Using rev-vdW-DF2 as run in Quantum ESPRESSO, calculations are performed for AlBN2 (Cm) at several values of the biaxial strain in the (001) plane until its phonon-limited electron mobility at 300 K normal to the strained plane lies within 0.50 cm²/(V s) of 103.91 cm²/(V s). The mobility also draws on other calculations: HSE06 bands from VASP, and GGA electron–phonon couplings from Quantum ESPRESSO. It should be kept in mind that the runs are restricted to the settings -1, -0.5, 0, +0.5 and +1 %.

The initial run is made at −1 % and gives 106.50 cm²/(V s).

With the first run at an extreme setting and its value too high, all remaining choices lay on one side. Of these, 0 % was taken next. Its result was 101.67 cm²/(V s).

A linear estimate from the last two points puts the target at roughly −0.46 %. The next run is therefore made at −0.5 %, the nearest available setting, and gives 103.98 cm²/(V s).

With this result the target of 103.91 cm²/(V s) is met within the tolerance, and the search ends.

All runs described in this section appear in the following table, listed in the sequence in which they were made.

| strain (%) | phonon-limited electron mobility at 300 K normal to the strained plane (cm²/(V s)) |
|---|---|
| −1 | 106.50 |
| 0 | 101.67 |
| −0.5 | 103.98 |